**Tuning the Fermi velocity of TiVCN (R3m) by strain along [0001] under uniaxial stress**

Target: Fermi velocity of TiVCN (R3m) at 4.374 ×10⁵ m/s ± 0.007 ×10⁵ m/s. Variable: strain along [0001] under uniaxial stress. Method PBEsol, program VASP. Runs are available only at -1.2, 0, +1.2 and +2.4 %.

First run at -1.2 % gives 4.405 ×10⁵ m/s. Result of the first run is above the target. That run already sat at the limit of the range, so the search can only move one way. 0 % gives 4.374 ×10⁵ m/s. The result is close enough to 4.374 ×10⁵ m/s. Search ends.